Matching a required maximum zone-centre phonon frequency without LO shift within a set of crystals that contain chlorine

Calculations with MACE-MPA-0 in MACE were run one candidate at a time to find which of 10 crystals that contain chlorine gives a maximum zone-centre phonon frequency without LO shift of 348 cm⁻¹ within 6 cm⁻¹.

The bulk modulus of each candidate was already known from earlier calculations and is listed below.

```
candidate            bulk modulus (GPa)
CsRbAgAsCl6 (F-43m)                  24
K3I2Cl (P-3m1)                       13
CsSnI2Cl (P4/mmm)                    18
CsTaCl3 (P6_3/mmc)                   18
Sc2PCl3 (P4/mmm)                     55
Cs4TlCl5 (I4)                        12
K3PCl6 (Fm-3m)                       17
Ta2Ag2P3Cl3 (Amm2)                   59
Sr2Pb2As3Cl3 (Cm)                    23
NaAuBrCl (R3m)                       23
```

The candidates were ordered using a trend found in earlier results for crystals that contain chlorine: those with a higher bulk modulus mostly had a higher maximum zone-centre phonon frequency without LO shift. The first candidate was CsSnI2Cl, with a maximum zone-centre phonon frequency without LO shift of 57 cm⁻¹. To bring the value up, a higher bulk modulus was needed. Sc2PCl3, at 55 GPa, was calculated and returned 251 cm⁻¹. Since the value fell short of the target, Ta2Ag2P3Cl3 was chosen for its higher bulk modulus of 59 GPa. The result was 344 cm⁻¹. The requirement was met, and no further crystals were examined.